Tuning the minimum direct gap of ScAlGa2O6 (Cm) by changing the pressure

Our goal was a minimum direct gap of 2.75 eV, within 0.03 eV, for ScAlGa2O6 (Cm). The question was which pressure gave this, and we found out by calculation with PBE in VASP. We restricted ourselves to 0, 2.5, 5 and 10 GPa, because no calculations could be carried out at any other setting.

The first run, at 2.5 GPa, gave 2.92 eV.

Too high. One run did not tell us the direction, so we made a second one at 0 GPa and got 2.77 eV.

With 2.77 eV at 0 GPa, we had reached the target of 2.75 eV. The search took two runs.